# Determination of the biaxial strain in the (001) plane at which Si2Ge3Sn (Imm2) attains a specified density

For Si2Ge3Sn (Imm2), runs with PBE in GPAW 26.7.0 were used to locate the biaxial strain in the (001) plane that gives a density of 4.394 g/cm³ ± 0.010 g/cm³. The search is restricted to the computed settings, namely -2.4, -1.2, 0, +1.2 and +2.4 %.

A first calculation at 0 % gives 4.463 g/cm³.

As stretching a crystal usually lowers its density, and the value obtained so far was too high, the search continued with +1.2 %. The result was 4.398 g/cm³.

This meets the target: at +1.2 %, the value is 4.398 g/cm³.